I look for the share of C replaced by Ge at which the volume per atom of SiC (zinc blende) comes to 12.950 Å³, within 0.500 Å³, using PET-OMAD-S in UPET 0.3.1. Runs were possible only at 0, 25, 50, 75 and 100 %, so the answer is limited to these settings.

The run at 75 % comes first and gives 17.905 Å³.

That is too high, and from one run I cannot tell which way to go, so I make a second run at 25 %. It gives 12.649 Å³. It meets the target of 12.950 Å³ within the tolerance, so I made no further runs.